At which strain along [0001] under uniaxial stress does the band gap of ScAlN2 (P3m1) reach 3.61 eV, within 0.01 eV? Calculations with r2SCAN in the unnamed code answer this. The data set covers -0.75, 0, +0.75 and +1.5 % and no other settings.

We start at +1.5 %. This gives 3.50 eV.

The first run used a setting at one end of the range. Its result was too low. Only settings on one side are left. The next run uses 0 % and gives 3.61 eV.

That is within the tolerance. In total the search took two runs.